## A worked search: longitudinal speed of sound across crystals that contain nickel

Which of 12 crystals that contain nickel has a longitudinal speed of sound of 6.715 km/s, to within 0.050 km/s? We calculate the longitudinal speed of sound for one candidate at a time, using rigid-ion Morse in LAMMPS.

For every candidate we already know the mean atomic mass, as shown in the following table.

```
candidate            mean atomic mass (u)
MgCr4NiO8 (F-43m)                   29.93
Mn2NiO3 (P-3m1)                     36.09
MgNi3O4 (Pm-3m)                     33.05
TiZn2Ni2SiO8 (Imm2)                 32.29
Mg2NiO3 (Immm)                      25.88
MgTi2NiO6 (R3)                      27.47
ZnNiO2 (Cm)                         39.02
Ti2MnNi3O8 (R-3m)                   32.48
ZrTiNi2O6 (R3)                      35.25
Ca6Ti2CoNiO12 (R32)                 29.36
Ti2CoNiO6 (R3)                      30.94
TiMnNiO4 (Imma)                     32.21
```

Among crystals that contain nickel, a higher mean atomic mass has mostly gone with a lower longitudinal speed of sound in earlier results, and this helps us decide what to try next. The search starts with Ti2CoNiO6, for which we obtain 7.410 km/s. Since the value is too high, we look for a higher mean atomic mass. ZrTiNi2O6 has 35.25 u, and its result is 7.034 km/s. Fitting a straight line to the last two results, we expect the target near a mean atomic mass of 38.91 u. We try ZnNiO2, the nearest remaining candidate at 39.02 u, and get 5.962 km/s. If we draw a straight line through the last two results, the target falls at a mean atomic mass of roughly 36.37 u. The closest remaining candidate is Mn2NiO3 (36.09 u), which gives 6.710 km/s. That is close enough to the target of 6.715 km/s, so the search ends with this crystal.